The question is at which share of I replaced by Br the density of RbAuI3 (C2/m) reaches 5.535 g/cm³, within 0.010 g/cm³. This is answered by calculations with PBEsol in the unnamed plane-wave code. It should be kept in mind that calculations are possible at 0, 33.3, 66.7, 83.3 and 100 % and at no other settings.

The initial run was done at 83.3 % and yields 5.409 g/cm³. Because the value lies below the target and the direction is unknown after one run, a run at 33.3 % followed. It gives 5.535 g/cm³. This falls within the tolerance, so the search is complete after two runs.